Search among point defects in crystals that contain selenium for a specified value of the change in volume per atom

A change in volume per atom of -1.07 %, within 0.20 %, is sought among 11 point defects in crystals that contain selenium. For this purpose, the candidates are calculated individually with VASP at the PBE+D3(BJ) level.

Earlier calculations provide the distance to the site's neighbours of every candidate, as summarised in the table below.

| candidate | crystal structure | defect | mean distance to neighbours (Å) |
|---|---|---|---|
| W3MoSe4S4 | P-6m2 | Cl-doped, cell of 36 atoms | 2.480 |
| GaInSe2 | P-3m1 | 25% Pb, −1.2% biaxial strain in the (0001) plane | 2.882 |
| Ga4Se3S | P3m1 | As-doped, cell of 32 atoms | 2.427 |
| Pt3TeSe5 | P3m1 | 20% P | 2.438 |
| TiPt2Se4S2 | P3m1 | 6.25% As | 2.500 |
| WMoSeS3 | Cm | 8.33% Sb | 2.760 |
| PtSe2 | CdI2 type | I-doped, cell of 27 atoms | 2.695 |
| Bi2Sb2Te3Se3 | R3m | Pb-doped, cell of 30 atoms | 3.037 |
| WMoSe4 | P-6m2 | P-doped, cell of 24 atoms | 2.411 |
| Ti2Se3S | P3m1 | As-doped, cell of 24 atoms | 2.555 |
| W2TeSe3 | P3m1 | Sb-doped, cell of 24 atoms | 2.780 |

Candidates were chosen with reference to earlier results for point defects in crystals that contain selenium, which show that a larger distance to the site's neighbours mostly goes with a larger change in volume per atom. For WMoSeS3 with 8.33% Sb, the first candidate, the change in volume per atom is calculated to be 2.45 %. Since the value is too high, the search moves to a smaller distance to the site's neighbours. For P-doped WMoSe4, with 2.411 Å, -1.39 % is obtained. A linear estimate from the two most recent results points to a distance to the site's neighbours of about 2.440 Å. The nearest remaining candidate is Pt3TeSe5 with 20% P, with 2.438 Å, for which -3.14 % is obtained. Against the expected tendency, Pt3TeSe5 with 20% P gives a value further from the target, so the distance to the site's neighbours cannot be the sole criterion. Further calculations are performed. As the value falls short of the target, a candidate with a larger distance to the site's neighbours is chosen, namely I-doped PtSe2 (2.695 Å), which yields 2.66 %. Based on a straight line through the last two values, the target lies at a distance to the site's neighbours of approximately 2.530 Å. The closest candidate not yet calculated is As-doped Ti2Se3S, at 2.555 Å, and its result is -1.09 %. As this value lies within the tolerance of the target, the search among the crystals was concluded with this candidate.